The question: at which biaxial strain in the (001) plane does the density of LiInO2 (I4_1/amd) reach 5.839 g/cm³, within 0.006 g/cm³? We answer it with PBEsol calculations in Quantum ESPRESSO. Only -1, 0, +1 and +2 % can be used as settings.

At -1 %, the first run gives 5.871 g/cm³. We try +1 % next, because the value is too high and stretching a crystal usually lowers its density. The run gives 5.828 g/cm³. The results at -1 % and +1 % bracket the target. We try 0 %, which lies between them. The value is 5.856 g/cm³. Result: no setting works. 0 % and +1 % sit next to each other and bracket 5.839 g/cm³. Neither is close enough. The nearest is +1 % at 5.828 g/cm³. Interpolating linearly between them gives about +0.6 %.